This search looks for the biaxial strain in the (0001) plane that brings the volume per atom of CdSiAs2 (R3m) to 24.148 Å³ (tolerance 0.080 Å³). Calculations use PBEsol in GPAW 26.7.0. The available settings are limited to -2.4, -1.2, 0, +1.2 and +2.4 %, and the answer must be sought among these.

Run 1 at +2.4 % gives 25.255 Å³. With the value too high and knowing that stretching a crystal usually gives it more volume, we step over to +1.2 %. That run gives 24.865 Å³. Drawing a straight line through the last two points puts the target near -1.0 %. So next is -1.2 %: 24.113 Å³. That matches 24.148 Å³ within the tolerance. Search finished.